The longitudinal speed of sound of 13 crystals that contain palladium is calculated one candidate after another with PET-OMAD-S in UPET, until one is within 0.07 km/s of 3.57 km/s. Each candidate is listed below with its known mean atomic mass.

```json
[
  {"candidate": "TaPd5 (C2/m)", "mean atomic mass (u)": 119},
  {"candidate": "AlPd (CsCl type)", "mean atomic mass (u)": 67},
  {"candidate": "HfPdSn (half-Heusler)", "mean atomic mass (u)": 135},
  {"candidate": "AuPdSn (I4/mmm)", "mean atomic mass (u)": 141},
  {"candidate": "MgPd (P4/mmm)", "mean atomic mass (u)": 65},
  {"candidate": "PdSi (CsCl type)", "mean atomic mass (u)": 67},
  {"candidate": "PdPtTe2 (R3m)", "mean atomic mass (u)": 139},
  {"candidate": "Pd3PtAs8 (R-3)", "mean atomic mass (u)": 93},
  {"candidate": "Pd8Mo (I4/mmm)", "mean atomic mass (u)": 105},
  {"candidate": "InAuPdSb (P3m1)", "mean atomic mass (u)": 135},
  {"candidate": "Ag2PdSn (Pmmn)", "mean atomic mass (u)": 110},
  {"candidate": "BePd (CsCl type)", "mean atomic mass (u)": 58},
  {"candidate": "PdIrO2 (R-3m)", "mean atomic mass (u)": 83}
]
```

For crystals that contain palladium, earlier results indicate that the longitudinal speed of sound is mostly lower when the mean atomic mass is higher. This rule guided the next choice.

Starting with BePd, the calculated longitudinal speed of sound is 5.49 km/s. Since the value is too high, the next candidate should have a higher mean atomic mass. HfPdSn (135 u) is chosen and gives 4.35 km/s. The result is too high, so a crystal with a higher mean atomic mass is chosen next: AuPdSn, with 141 u. It gives 3.54 km/s. The search ends here, as this crystal fits the target. In total, three runs were made.